## Finding a crystal of chosen effective electron mass among crystals that contain arsenic

Calculations with PBEsol in VASP 6.6.1 are run on one candidate at a time to find which of 13 crystals that contain arsenic has an effective electron mass of 1.647 mₑ, within 0.050 mₑ.

For each candidate, the band gap from earlier calculations is as follows.

```
candidate           band gap (eV)
Al3Ga2InAs3P3 (P1)          1.050
Cd4SiGe3As4P4 (P1)          0.450
Cd2Ge2AsP3 (C2)             0.525
K4Mg4SbAs3 (I4mm)           1.166
Rb4ZnAsP (R3m)              0.671
MgGeSbAs (P-4)              0.443
BaAlAsO3F2 (P-62c)          2.314
K5AuAsP (P6_3mc)            0.453
Sn2As2O7 (P2_1/c)           2.100
Mg4AsNCl2 (I-4m2)           1.183
AlGa2BAs4 (Cm)              0.478
Mg3AsP (P3m1)               1.010
AlGaInAs3 (C222_1)          0.528
```

Earlier results for crystals that contain arsenic show that those with a larger band gap mostly have a larger effective electron mass, which guides the choice.

1. The search starts with Rb4ZnAsP, which gives 0.246 mₑ.
2. That is too low. The next candidate has a larger band gap: BaAlAsO3F2 (2.314 eV), which gives 1.650 mₑ.

Close enough to 1.647 mₑ, so this crystal is the one looked for.